### The strain along [0001] under uniaxial stress at which LuF3 (P-3c1) reaches a target minimum direct gap

The question here is which strain along [0001] under uniaxial stress gives LuF3 (P-3c1) a minimum direct gap of 10.68 eV, to within 0.01 eV. Calculations with HSE06@PBE, run in GPAW, are used to answer it. The geometries come from a prior relaxation with PBEsol, a method other than the one used for the properties. Within this protocol, a run can be made at each of 0, +1.2, +2.4 and +3.6 %, and at no setting outside this list.

Starting at 0 %, the result is 10.82 eV. The value obtained at the extreme setting used first is too high. This leaves only the settings on one side to be examined, beginning with +1.2 %, for which the calculation gives 10.74 eV. From the last two results a linear estimate of +2.1 % follows. The nearest available setting to this is +2.4 %, which gives 10.68 eV. The result lies close enough to the target of 10.68 eV, and the search stops after three runs.